To find which of 15 crystals that contain hafnium has a formation energy of -2.558 eV/atom within 0.100 eV/atom, I calculated the candidates one by one with PBE in GPAW.

I used the already known mean atomic masses of the candidates, collected in the following table.

```
candidate          structure  mean atomic mass (u)
ScHf5FeSb2              Amm2                 137.4
Hf4CuAu                 C2/m                 162.4
HfCoNiSi2              I-4m2                  70.5
Hf4AlGa               P4/mcc                 135.1
HfGeO3      cubic perovskite                  59.8
Hf2MoN3                P-3m1                  82.5
HfTi3O8                 P2/m                  37.5
ZrHfMn2Si2             P-62m                  72.6
HfNbFe4                F-43m                  82.5
Hf3O8                   Cmmm                  60.3
Hf3Ti2N5                Immm                  70.1
HfTi2TaN4               P3m1                  63.9
Sr3HfSn2O9            P4/mmm                  54.9
BaSrHfTiO6                Cm                  54.7
Hf3Zn                   Pmm2                 150.2
```

To choose among the candidates, I relied on earlier results for crystals that contain hafnium: in these, the formation energy is mostly higher where the mean atomic mass is higher.

1. Starting with HfTi2TaN4, I obtain -1.456 eV/atom.
2. Since the result exceeds the target, the next candidate has a lower mean atomic mass. I took HfTi3O8 (37.5 u) and obtained -3.082 eV/atom.
3. A linear estimate from the last two points gives a mean atomic mass of about 46.0 u, so I chose BaSrHfTiO6, whose mean atomic mass of 54.7 u is the nearest among the remaining candidates. This gives -3.187 eV/atom.
4. Against the rule of thumb, BaSrHfTiO6 moved the result away from the target. The mean atomic mass evidently does not determine the outcome alone, and the search continued. To raise the result, I turned to Hf3O8, which has a higher mean atomic mass of 60.3 u. Its result is -2.310 eV/atom.
5. The value is above the target. Moving to a lower mean atomic mass, I calculated Sr3HfSn2O9, whose mean atomic mass is 54.9 u, and found -2.547 eV/atom.

That is within the tolerance of the target, and I stopped the search at this crystal.